Calculations with PBE+D3, carried out in SIESTA for one candidate after another, are used to find which of 8 crystals that contain chlorine has an effective electron mass of 0.30 mₑ within 0.01 mₑ. As a starting point, the band gap of each candidate is taken from earlier calculations and shown in the table.

| candidate | structure | band gap (eV) |
|---|---|---|
| Rb4ClF3 | Pm-3m | 5.023 |
| Cs2CdSnBr5Cl | Amm2 | 0.656 |
| Na6CdCl8 | Fm-3m | 4.309 |
| Rb4Cl3F | Pm-3m | 4.426 |
| KNaLi2I2Cl2 | R3m | 3.546 |
| Rb2ClF | P4/mmm | 4.678 |
| NaAgBrCl | R3m | 2.470 |
| BaClF | P4/nmm | 5.869 |

Previous results for crystals that contain chlorine indicate that a larger band gap mostly comes with a larger effective electron mass. Candidates are chosen with this in mind.

A first calculation, for Na6CdCl8, yields an effective electron mass of 0.54 mₑ. The result lies above the target. The next candidate therefore has a smaller band gap, namely Cs2CdSnBr5Cl at 0.656 eV, and gives 0.28 mₑ. Since the value falls short of the target, the search moves to NaAgBrCl, whose band gap of 2.470 eV is larger. Its result is 0.30 mₑ. That matches the target of 0.30 mₑ within the tolerance, so this is the crystal that was looked for.